The biaxial strain in the (0001) plane at which the mean nearest-neighbour distance of ZrHf2CN (R3m) reaches 2.2279 Å, within 0.0005 Å, is determined from r2SCAN calculations performed with VASP. Only the settings -1.5, -1, -0.5 and 0 % were accessible to the calculations.

A value of 2.2348 Å results from the initial calculation at 0 %. The current value was too high. Given that stretching a crystal usually moves its atoms apart, a run at -0.5 % was carried out, and 2.2314 Å was found. A linear estimate from the last two runs places the target near -1.01 %, so the closest available setting, -1 %, is used next and yields 2.2280 Å. With this value, the target of 2.2279 Å is reached within the tolerance after three runs, and the search was stopped.